The question is which of 11 crystals of space group Pmmm that contain ruthenium has a Debye temperature of 511 K, within 8 K. We calculate the Debye temperature one candidate at a time, with MACE-MPA-0 in MACE 0.3.16.

The mean atomic mass is already known for each candidate, as listed below.

<table>
<tr><th>candidate</th><th>mean atomic mass (u)</th></tr>
<tr><td>CoAgPtRu</td><td>116</td></tr>
<tr><td>TaRu2W</td><td>142</td></tr>
<tr><td>NiPtRu2</td><td>114</td></tr>
<tr><td>MnRu3</td><td>90</td></tr>
<tr><td>BaSrZrRuO6</td><td>51</td></tr>
<tr><td>MnCoNiRu</td><td>68</td></tr>
<tr><td>CoIrRuW</td><td>134</td></tr>
<tr><td>CoAgRu2</td><td>92</td></tr>
<tr><td>TaNbRu2</td><td>119</td></tr>
<tr><td>MnPd2Pt2Ru3</td><td>120</td></tr>
<tr><td>CoNiRu2</td><td>80</td></tr>
</table>

In earlier results for crystals of space group Pmmm that contain ruthenium, the mean atomic mass and the Debye temperature mostly move in opposite directions: a higher mean atomic mass tends to come with a lower Debye temperature. This informs which candidate we take.

Our first choice is TaRu2W. The result is 300 K.

Too low. The next candidate, CoNiRu2, has a lower mean atomic mass of 80 u and gives 504 K.

This crystal satisfies the requirement, and we can stop after two runs.